### Which pressure gives Cd3Hg3Te5S (Pmmm) the density we want?

In this exercise, we look for the pressure at which Cd3Hg3Te5S (Pmmm) has a density of 8.90 g/cm³, to within 0.04 g/cm³. The calculations use PBE in the unnamed plane-wave code. In this exercise, calculations are limited to 0, 1.5, 3 and 6 GPa.

The calculation at 0 GPa comes out at 8.07 g/cm³. So far the value is too low. Since pressure raises the density, the next run uses 3 GPa, which gives 8.51 g/cm³.

Fitting a straight line through the last two runs gives about 5.7 GPa for the target. The next run is therefore at 6 GPa, the nearest available setting, and gives 8.88 g/cm³. This lies within the tolerance of the target, so no further runs are needed.